Calculations with PBEsol in the unnamed plane-wave code are run on one candidate at a time to find which of 9 crystals of space group Cc that contain sulfur has an effective hole mass of 0.21 mₑ, within 0.02 mₑ.

For each candidate, the band gap from earlier calculations is as follows.

| candidate | band gap (eV) |
|---|---|
| Ga2TeSeS | 1.71 |
| GaCuTeS | 0.55 |
| In2TeS2 | 0.94 |
| AgHgAsS3 | 1.10 |
| GaCuSeS | 0.47 |
| In2SeS2 | 1.39 |
| In2S3 | 1.53 |
| Al2S3 | 2.82 |
| Cd3Se2S | 0.63 |

For crystals of space group Cc that contain sulfur, earlier data link a larger band gap to a larger effective hole mass in most cases, and this steers the selection.

1. The search starts with In2S3, which gives 0.60 mₑ.
2. As the value is above the target, In2TeS2 is chosen next for its smaller band gap of 0.94 eV. It yields 0.83 mₑ.
3. In2TeS2 runs against the expected trend and moves away from the target. Other factors besides the band gap play a part. The search continues. As the value is above the target, GaCuSeS is chosen next for its smaller band gap of 0.47 eV. It yields 0.23 mₑ.

That matches the target of 0.21 mₑ within the tolerance, so this is the crystal looked for, found after three runs.